The aim is to find, among 13 crystals that contain yttrium, one with a mean nearest-neighbour distance of 2.056 Å, within 0.030 Å. Candidates are calculated one after the other with LDA in CP2K.

The candidates and their known mean atomic masses:

| candidate | structure | mean atomic mass (u) |
|---|---|---|
| YAlN2 | P-6m2 | 36 |
| YScS2 | P4/mmm | 49 |
| Y2S3 | P-3m1 | 55 |
| YAlN2 | P4/mmm | 36 |
| YSe | rock salt | 84 |
| YScAlN3 | I4mm | 34 |
| YAlN2 | R-3m | 36 |
| YAl5N6 | P-3m1 | 26 |
| CsYCdN2 | P-4m2 | 72 |
| YAl2GaN4 | P3m1 | 34 |
| YScGaN3 | I4mm | 41 |
| YScGa2N4 | R-3m | 41 |
| YScIn2N4 | P-1 | 52 |

For crystals that contain yttrium, earlier results link a higher mean atomic mass to a larger mean nearest-neighbour distance in most cases. Candidates are chosen with this in mind.

The search starts with YScIn2N4, which gives 2.265 Å. The value is too high. The candidate YScGaN3 has a lower mean atomic mass, 41 u, and its result is 2.114 Å. Since the value is above the target, the search moves to a lower mean atomic mass. YAlN2 (P-6m2), at 36 u, yields 2.136 Å. The result for YAlN2 (P-6m2) moved away from the target, against the rule of thumb. The mean atomic mass alone does not decide the outcome. The search continues. Since the value is above the target, the search moves to a lower mean atomic mass. YScAlN3, at 34 u, yields 2.043 Å. This matches 2.056 Å within the tolerance. The search ends here.